Which biaxial strain in the (0001) plane brings the volume per atom of Li6CS (P-6m2) to 11.97 Å³, within 0.05 Å³? The answer is sought with PET-OMat-S in UPET 0.3.1. Calculations are available only at the following settings: -1.5, 0, +1.5 and +3 %.

A first calculation at 0 % yields 12.29 Å³. So far the result is too high. It is known that stretching a crystal usually gives it more volume. The search therefore continues with -1.5 % and obtains 11.94 Å³. The search is complete, since the result now meets the target of 11.97 Å³ within the tolerance. It used two runs. An interpolation between the runs gives about -1.37 % for exactly 11.97 Å³.